The aim is to find the biaxial strain in the (0001) plane at which the density of Na6BiP (P-6m2) reaches 2.87 g/cm³, within 0.01 g/cm³. This is determined by calculations with PET-OMAD-S in UPET 0.3.1. Calculations are available only at the following settings: 0, +0.75, +1.5 and +2.25 %.

At 0 %, the first run yields 2.92 g/cm³.

It is known that stretching a crystal usually lowers its density. As the value was too high, the search moved to +0.75 %, and the result was 2.88 g/cm³. The deviation from the target is within the tolerance. The search therefore ends.